# Matching a target bulk modulus within crystals of four elements

This search goes through 8 crystals of four elements to find one with a bulk modulus of 123 GPa, within 5 GPa. The bulk modulus is calculated for one candidate at a time, using PBEsol in VASP. Earlier calculations give the formation energy for each candidate:

```
candidate   structure  formation energy (eV/atom)
Ba2CaWO6        Fm-3m                      -2.894
MgZn2SeS2       I-4m2                      -0.952
Al2GaInSb4         Cm                      -0.095
MgHgPb2As4        I-4                       0.029
Cd5HgSe3S3       P3m1                      -0.516
Mg3Zn2CdO6       P31m                      -2.020
YSc2AlN4         P2/m                      -1.681
TiAlCuPt        F-43m                      -0.726
```

Earlier results for crystals of four elements show that those with a higher formation energy mostly have a lower bulk modulus. We use that to pick the next candidate.

Starting with MgHgPb2As4, we get 48 GPa.

That is too low. The next candidate, MgZn2SeS2, has a lower formation energy (-0.952 eV/atom) and gives 67 GPa.

That is too low, so we pick a crystal with a lower formation energy next: Mg3Zn2CdO6, whose formation energy is -2.020 eV/atom. It gives 126 GPa.

This crystal meets the target of 123 GPa within the tolerance, and the search ends.